What we want is the biaxial strain in the (10-10) plane at which Al4C3 (R-3m) has a volume per atom of 11.075 Å³, give or take 0.030 Å³. To find it, we run PET-MAD-S 1.6 calculations in UPET. Our options for the calculation are -3, -2, -1 and 0 %. Any answer has to be one of these.

Starting with 0 %, the result is 11.528 Å³. Here is the reasoning. The value is too high, and stretching a crystal usually gives it more volume. Following that, we pick −2 % and get 11.183 Å³. If the change were linear, the target would be at about −2.6 %. Nearest to that is −3 %, and the run there gives 11.012 Å³. So the search ends without a hit. −3 % and −2 % are neighbours, and 11.075 Å³ falls between their results, but neither is within the tolerance. The closer one is −3 %, at 11.012 Å³. A straight line between the two reaches 11.075 Å³ at about −2.6 %.